**Finding the share of Sn replaced by Pb that gives LaSnO (P4/nmm) a chosen lattice parameter a**

At which share of Sn replaced by Pb does the lattice parameter a of LaSnO (P4/nmm) reach 4.0593 Å, within 0.0050 Å? Calculations with TM in VASP 6.6.1 answer this. Runs can be made at 0, 25, 50, 75 and 100 % only.

A first calculation at 50 % yields 4.0935 Å. The value is above the target. The direction is not yet known, so a second run follows at 25 %. The result is 4.0700 Å.

The direction was right, but the step was too short. A run at 0 % follows. The result is 4.0444 Å. The search ended without a suitable setting. The settings 0 % and 25 % are neighbours, and the target lies between their results. Neither result is within the tolerance. The closest is 25 %, with 4.0700 Å. Linear interpolation places the target of 4.0593 Å at about 15 %.